This brief records a search for the pressure that brings the maximum zone-centre phonon frequency without LO shift of CsO (Immm) to 847.74 cm⁻¹, to within 2.00 cm⁻¹, using PET-MAD-S 1.6 as implemented in UPET. Calculations are available only at the following settings: 0, 1, 2 and 4 GPa.

The first run, at 0 GPa, gives 830.78 cm⁻¹. An extreme setting was used for the first run, and the resulting value fell short of the target. The remaining settings all lie on one side of it. Of these, 2 GPa came next and gave 849.09 cm⁻¹. With this result inside the tolerance, the search stops.